Among 12 crystals that contain indium, which has a transverse speed of sound of 2.43 km/s? We accept a deviation of 0.09 km/s. The transverse speed of sound comes from MACE-MPA-0+D3(BJ) calculations in MACE, one candidate at a time. The volume per atom of every candidate is known from earlier calculations. The table lists them.

| candidate | volume per atom (Å³) |
|---|---|
| Sc2AlGaIn2N6 (Pm) | 10.89 |
| Sc2GaInO6 (R-3) | 12.22 |
| YSc4In2N7 (Cm) | 12.06 |
| LiInO2 (R-3m) | 10.91 |
| Al2Ga5InSb2P6 (Pm) | 22.61 |
| ScZn3InO6 (R3m) | 12.73 |
| LiInSe2 (P-4m2) | 25.43 |
| GaInSb2 (R3m) | 31.72 |
| GaInAs2 (P3m1) | 25.93 |
| Mg2Zn4Ga3InO12 (Pm) | 11.79 |
| GaIn3AsP3 (Pm) | 25.14 |
| Al2GaIn5Sb2P6 (Pm) | 25.43 |

In crystals that contain indium, a larger volume per atom tends to come with a lower transverse speed of sound. Earlier results show this, and it steers the next pick.

1. Starting with Sc2AlGaIn2N6, we obtain 4.24 km/s.
2. Since the value is too high, the next candidate has a larger volume per atom. That is GaInAs2, with 25.93 Å³. Its result is 2.15 km/s.
3. With a straight line through the last two results, we expect the target near a volume per atom of 23.92 Å³. We take GaIn3AsP3 (25.14 Å³) and get 2.43 km/s.

That matches the target of 2.43 km/s. The search ends here.